The question is which of 13 crystals that contain sulfur has a Young's modulus of 55 GPa, within 3 GPa. Candidates were calculated one after another with r2SCAN+rVV10 using VASP 6.6.1. Values of the volume per atom, obtained in earlier calculations, are available for all candidates and are listed below.

```
candidate        volume per atom (Å³)
PtSnS4 (P3m1)                   21.16
LuHS (P4/nmm)                   14.25
Hf3Se5S (P3m1)                  24.70
SnS2 (I-42d)                    26.91
MoSeS (P-3m1)                   19.35
Mg2SeS (P-4m2)                  24.13
HfSeS (P3m1)                    23.73
PtS2 (P6_3mc)                   19.33
WS2 (R3m)                       18.06
Cd2SeS (P-4m2)                  26.84
CdS (rock salt)                 20.13
LaHS (P4/nmm)                   18.01
ZrS2 (P6_3mc)                   23.11
```

The selection was guided by earlier results for crystals that contain sulfur, in which a larger volume per atom is mostly accompanied by a lower Young's modulus.

For Cd2SeS, the first candidate, the calculation gave 42 GPa.

Too low a result led to the choice of a crystal with a smaller volume per atom, namely Mg2SeS (24.13 Å³), which yielded 51 GPa.

According to a linear estimate, a volume per atom of about 22.93 Å³ is required. The nearest candidate left is ZrS2, at 23.11 Å³, which gave 56 GPa.

Since the result corresponds to the target of 55 GPa, this crystal was taken as the one sought.